Among 11 crystals that contain niobium, a crystal with a density of 5.9 g/cm³ ± 0.3 g/cm³ is sought. Candidates are calculated one after another using VASP at the r2SCAN level.

The candidates and their previously known mean atomic masses are as follows.

```
candidate     structure  mean atomic mass (u)
Nb2RuN3           P-3m1                 54.82
TiTa2NbC4          C2/m                 68.84
TiTaNb2Co8          R3m                 73.84
TaNbC2             R-3m                 74.47
Ta5NbSb2          P-4m2                155.15
NbP         zinc blende                 61.94
TaNb3             Fm-3m                114.92
Ta5NbC6            C2/m                 89.14
NbO2           I4_1/amd                 41.63
NbAlSiGeO8        I-4m2                 29.05
TaNb5C2N4          C2/m                 60.46
```

In earlier results for crystals that contain niobium, the mean atomic mass and the density mostly rise together: a higher mean atomic mass goes with a higher density. This trend is used in selecting the next candidate.

The search begins with TaNb5C2N4, giving 9.2 g/cm³.

Since the value was above the target, NbAlSiGeO8 was tried next, with a lower mean atomic mass of 29.05 u. The result was 4.8 g/cm³.

Joining the last two results by a straight line, the target corresponds to a mean atomic mass of approximately 36.90 u. The calculation for NbO2, the nearest remaining candidate at 41.63 u, gave 5.9 g/cm³.

This is within the tolerance of the target, so this crystal is the one sought, and the search was ended after three runs.